Adjustment of the share of Al replaced by Ga for a chosen lattice parameter b of Sc4Al3InN8 (P2/m)

The question here is at which share of Al replaced by Ga the lattice parameter b of Sc4Al3InN8 (P2/m) reaches 3.121 Å, within 0.002 Å. I answered it with r2SCAN calculations in the unnamed code. Only a fixed set of settings could be run, namely 0, 33.3, 66.7 and 100 %.

I began at 66.7 %, which gave 3.099 Å. The value was too low. Since one run alone does not indicate the direction, a second run followed at 33.3 %, giving 3.097 Å. The change went the wrong way. A run at 100 %, in the opposite direction, gave 3.121 Å. The result meets the target of 3.121 Å within the tolerance, which ended the search after three runs.